Locating a specified formation energy among crystals that contain vanadium

The search covers 8 crystals that contain vanadium and stops at one whose formation energy is -2.254 eV/atom, within 0.080 eV/atom. Calculations use LDA in SIESTA 5.4.2, one candidate per run.

The following table lists the mean nearest-neighbour distance for each candidate, taken from earlier calculations.

```
candidate       mean nearest-neighbour distance (Å)
VPt2Se6 (C2/m)                               2.4967
VGaGe2 (R3m)                                 2.6749
TaV2BiO10 (Pm)                               1.8245
NbVSiC (R3m)                                 2.1965
VGe2Sb (R3m)                                 2.5663
TiVC2 (P4/mmm)                               2.0834
VWSi4 (C2/m)                                 2.5419
Ta2VN3 (P-6m2)                               2.1378
```

Among crystals that contain vanadium, a larger mean nearest-neighbour distance mostly goes with a higher formation energy, according to earlier results. This guides the choice of candidates.

1. The first candidate is VPt2Se6, with a formation energy of -0.420 eV/atom.
2. Too high. The next candidate, TaV2BiO10, has a smaller mean nearest-neighbour distance of 1.8245 Å and gives -2.275 eV/atom.

With this value inside the tolerance, the crystal is the one sought, and the workflow finishes after two runs.